The question is which strain along [100] under uniaxial stress brings the volume per atom of SiGe2Sn (Pmm2) to 25.527 Å³, within 0.020 Å³. Calculations with PET-OMat-S in UPET 0.3.1 answer it. The set of possible settings is limited to -2.4, -1.6, -0.8 and 0 %.

At -0.8 %, the first result is 25.756 Å³. So far the result is too high. Since stretching a crystal usually gives it more volume, the next setting is -1.6 %. It gave 25.641 Å³. A straight line through the last two runs reaches the target near -2.39 %. The nearest available setting is -2.4 %. It gives 25.524 Å³. The value falls inside the tolerance. The search took three runs in all.